Goal: find among 9 crystals of three elements one with a minimum direct gap of 1.7 eV within 0.1 eV. Candidates are calculated one after another using PBE0 in VASP. The crystal structures were relaxed beforehand with PBE.

Known mean atomic mass of each candidate:

```
candidate,structure,mean atomic mass (u)
LiCoO2,P6_3mc,24.47
TiSi2O6,C2,22.23
YSc2N3,Immm,36.81
HfTiO4,P-4m2,48.39
BiFeO3,R3c,62.56
ZnPb2S3,P-3m1,95.99
KScBr4,Cmmm,67.28
CuAgCl2,P3m1,60.58
ScHF2,P4/mmm,20.99
```

Guide for this search: among crystals of three elements, those with a higher mean atomic mass mostly have a smaller minimum direct gap. This comes from earlier results. First: LiCoO2. Result: 5.0 eV. That is too high. Next comes a crystal with a higher mean atomic mass: KScBr4, at 67.28 u. It gives 4.5 eV. Too high. So the next pick has a higher mean atomic mass. ZnPb2S3, with 95.99 u, gives 1.7 eV. This is the crystal that was looked for. The search ends here.